# Setting the strain normal to the plane of Cd3Hg2Te3S2 (Cm) by varying the biaxial strain in the (001) plane

The aim is the biaxial strain in the (001) plane at which Cd3Hg2Te3S2 (Cm) has a strain normal to the plane of -3.06 %, to within 0.30 %. Calculations use Stillinger-Weber in LAMMPS. Runs are restricted to -3, -1.5, +1.5 and +3 %, and the search is confined to these settings.

First, -3 %: the run gives 3.13 %. It is known that a crystal that is stretched in a plane usually gets thinner across it. Because the current value is too high, the next run used -1.5 % and obtained 1.54 %.

The last two runs, joined by a straight line, point to about +2.8 %. At +3 %, the nearest available setting, the result is -3.06 %. This meets the target. The answer is +3 %, with -3.06 %, found in three runs.

The following table gathers these runs in the order in which they were made.

| strain (%) | normal strain (%) |
|---|---|
| -3 | 3.13 |
| -1.5 | 1.54 |
| 3 | -3.06 |